Finding the biaxial strain in the (001) plane that sets the density of InNi2Sn (Heusler)

At which biaxial strain in the (001) plane does the density of InNi2Sn (Heusler) reach 9.081 g/cm³, within 0.010 g/cm³? We answer this with PBE calculations in CP2K 2026.2. The search is limited to -2, -1, 0, +1 and +2 %. Runs at other settings are not possible.

Starting at 0 % yields 8.977 g/cm³. So far the result is too low. We know that stretching a crystal usually lowers its density. This points to -2 %, which gives 9.086 g/cm³. That matches 9.081 g/cm³ within the tolerance, and the search is done. For exactly 9.081 g/cm³, interpolation gives about -1.91 %.